Goal: find which of 12 crystals of space group P4_2/mnm that contain arsenic has a lattice parameter c of 3.798 Å, within 0.005 Å. We calculate the lattice parameter c one candidate at a time with PBE in VASP.

The mean atomic mass of each candidate is already known:

| candidate | mean atomic mass (u) |
|---|---|
| LuMn4As2 | 77.80 |
| TaNi4As2 | 80.80 |
| ZrNi4As2 | 67.98 |
| ScNi4As2 | 61.37 |
| ScCr4As2 | 57.54 |
| TbFe4As2 | 76.02 |
| CrFe4As2 | 60.75 |
| HfFe4As2 | 78.82 |
| HoNi4As2 | 78.51 |
| YFe4As2 | 66.02 |
| HfNi4As2 | 80.44 |
| TmFe4As2 | 77.45 |

In earlier results for crystals of space group P4_2/mnm that contain arsenic, those with a higher mean atomic mass mostly showed a smaller lattice parameter c. So we lean on the mean atomic mass when choosing.

1. Starting with HoNi4As2: 3.778 Å.
2. Below target. Next is TbFe4As2, with a lower mean atomic mass (76.02 u). Result: 3.841 Å.
3. Going by a linear estimate, the target sits at a mean atomic mass of about 77.72 u. We ran LuMn4As2 (77.80 u), the closest left, and got 3.820 Å.

Stopping the search for now, with the target of 3.798 Å not reached. Based on the rule behind the search and the results in hand, the crystal would need a mean atomic mass in the range 77.80 u to 78.51 u, and none of the remaining candidates is in that range. The closest value came from HoNi4As2: 3.778 Å.